## Locating a specified band gap among crystals that contain zinc

Which of 10 crystals that contain zinc has a band gap of 2.20 eV within 0.09 eV? Candidates are calculated one at a time with PBEsol in GPAW. Structural relaxation was done separately, with PBE, prior to these calculations. The table below gives the mean atomic mass of every candidate, which is known beforehand.

| candidate | mean atomic mass (u) |
|---|---|
| ZnFe2Se4 (spinel) | 70 |
| ZnBeSe2 (I-42d) | 58 |
| Zn3GaPt3Sn (Amm2) | 121 |
| Zn3SiO5 (P4/nmm) | 34 |
| YZnIn (Imma) | 90 |
| MgZnW2O8 (P2) | 49 |
| Zn2CdSeS2 (P3m1) | 64 |
| CdZnS2 (P6_3mc) | 60 |
| ZnBi2O6 (P4_2/mnm) | 64 |
| HfTiZn2O6 (C2/m) | 45 |

Within crystals that contain zinc, earlier results link a higher mean atomic mass to a smaller band gap in most cases. The selection relies on this. The first candidate is ZnFe2Se4, with a band gap of 0.00 eV. To raise the value, a crystal with a lower mean atomic mass is taken: HfTiZn2O6, at 45 u. Its result is 2.23 eV. This crystal is the one sought. The search is complete.